Selection of a crystal with a target density from crystals of space group P-6m2

The target is a density of 12.47 g/cm³, within 0.50 g/cm³, among 9 crystals of space group P-6m2. The density is obtained for one candidate at a time from PBEsol calculations in GPAW.

The known mean atomic masses of the candidates are listed in the table below.

```
candidate	mean atomic mass (u)
Pt4GePb	176.7
Sc2BeP2Se	40.0
Ca4As2Se	55.6
NiPtRu2	114.0
TiNb5N6	49.7
HfNb5N6	60.6
Ti4ZnSiC2	38.6
ZrNb5N6	53.3
TaRh6Mo	111.8
```

The choice is guided by earlier results for crystals of space group P-6m2, in which those with a higher mean atomic mass mostly also have a higher density. The first crystal calculated is ZrNb5N6, with the result 8.38 g/cm³. The result lies below the target. Moving to a higher mean atomic mass, the next candidate is NiPtRu2, at 114.0 u, and it gives 14.37 g/cm³. This is too high, so a crystal with a lower mean atomic mass is taken next: HfNb5N6, whose mean atomic mass is 60.6 u. It gives 9.55 g/cm³. As the value falls short of the target, the next candidate is chosen with a higher mean atomic mass. This is TaRh6Mo (111.8 u), which yields 13.16 g/cm³. The search ends here without a match. Taken together with the guiding rule, the results so far place the mean atomic mass of the wanted crystal between 60.6 u and 111.8 u, yet none of the untried candidates falls in this interval. The closest result, obtained after four runs, was that of TaRh6Mo, at 13.16 g/cm³.